We wanted to find the biaxial strain in the (0001) plane at which Cs3Sb2I9 (P-3m1) had a mean nearest-neighbour distance of 3.2556 Å, give or take 0.0004 Å. For that we ran SevenNet-l3i5 in SevenNet 0.13.0. Only the settings 0, +0.8, +1.6 and +2.4 % are admissible for the calculations.

Our first try was at +0.8 %, which came out at 3.2588 Å. Since stretching a crystal usually moves its atoms apart, and our value was too high, we went to 0 % next. It came out at 3.2554 Å. That was within the tolerance, so we stopped there. Between the runs, an interpolation put exactly 3.2556 Å at roughly +0.047 %.